Which biaxial strain in the (0001) plane brings the band gap of LiAlO2 (R-3m) to 10.162 eV, within 0.030 eV, was established by successive GLLB-SC calculations with GPAW. Before the calculations, the structures were relaxed with PBEsol. Only the settings -1, -0.5, 0, +0.5 and +1 % can be examined, as the runs are restricted to these values.

The value obtained at -0.5 %, the starting point, is 10.350 eV. To learn how the value responds, a second run at -1 % follows the first, too high, result. It gives 10.502 eV.

A linear estimate based on the two most recent runs places the target near +0.12 %, so the next calculation is made at 0 %, the closest available setting. It yields 10.180 eV. That result falls within the tolerance, which brought the search to an end.